Search among crystals that contain hafnium for a specified formation energy

A formation energy of -3.03 eV/atom, within 0.10 eV/atom, was sought among 15 crystals that contain hafnium by calculating one candidate at a time with r2SCAN+D3(BJ) in the unnamed code. For each candidate, the volume per atom is known from previous calculations and is shown in the table below.

```
candidate           volume per atom (Å³)
BaSrHf2O6 (Pmc2_1)                  14.1
Zr3HfSe12 (Cm)                      23.9
Hf3Se5S (Cm)                        24.8
Hf3Se2S4 (C2/m)                     23.4
HfSnSe2S2 (P3m1)                    24.2
ZrHfSiGeO8 (Pm)                     11.0
ZrHfNbVO8 (I-4)                     10.7
HfTiSi3Ge (C2)                      15.2
ZrHfSi2O8 (Pm)                      10.6
NaHf2HO5 (Cm)                       12.5
Hf2InPt2Sb (I-42d)                  21.1
HfO2 (fluorite)                     10.7
Hf4PtSe8S2 (P3m1)                   23.9
ZrHfGa2P4F2 (Imm2)                  18.8
ZrHf3Se12 (Cm)                      23.7
```

Among crystals that contain hafnium, a larger volume per atom has been found in earlier results to go mostly with a higher formation energy, and the choice of candidates was guided accordingly.

The search was begun with HfO2, for which -3.76 eV/atom was obtained.

As the value fell short of the target, HfTiSi3Ge, whose volume per atom is larger at 15.2 Å³, was calculated next and gave -0.50 eV/atom.

A straight line through the last two results indicates a volume per atom near 11.7 Å³. Among those left, ZrHfSiGeO8 (11.0 Å³) is nearest and gave -2.97 eV/atom.

The result matches the target of -3.03 eV/atom, and the search among the crystals was ended.